At what share of P replaced by As does the volume per atom of AlP (wurtzite) reach 21.70 Å³, within 0.10 Å³? We answer this with PET-OMat-S calculations in UPET 0.3.1. The settings open to us are limited to 0, 33.3, 66.7, 83.3 and 100 %.

The run at 83.3 % comes out at 23.06 Å³. Too high, but a single run gives no direction, so we added a run at 33.3 %. It gives 21.70 Å³. That meets the tolerance, and the search finishes after two runs.